### Finding the biaxial strain in the (110) plane that gives Na2Se (antifluorite) a chosen band gap

For Na2Se (antifluorite), the task is to find the biaxial strain in the (110) plane at which the band gap equals 1.827 eV to within 0.009 eV. The runs below are LDA calculations done in CP2K. The set of allowed settings is limited to -1, 0, +1 and +2 %.

We start at 0 %. This gives 1.966 eV. This is too high, and a single run does not show which way to go. So a second run is made at +2 %. It gives 1.822 eV.

With this result close enough to 1.827 eV, the search ends after two runs. An interpolation between the runs places the exact value of 1.827 eV near +1.93 %.